For TaFeSb (half-Heusler) I look for the share of Sb replaced by Bi that brings the lattice parameter a to 5.918 Å, give or take 0.004 Å, using MACE-MPA-0 in MACE. The settings available to me are 0, 25, 50, 75 and 100 %, and no others.

First run at 0 %: 5.906 Å. My first run was at one end of the range of settings, and its value came out too low. That leaves only settings on one side, so I ran 25 % next. It gives 5.921 Å. Close enough to 5.918 Å. I stop the search after two runs.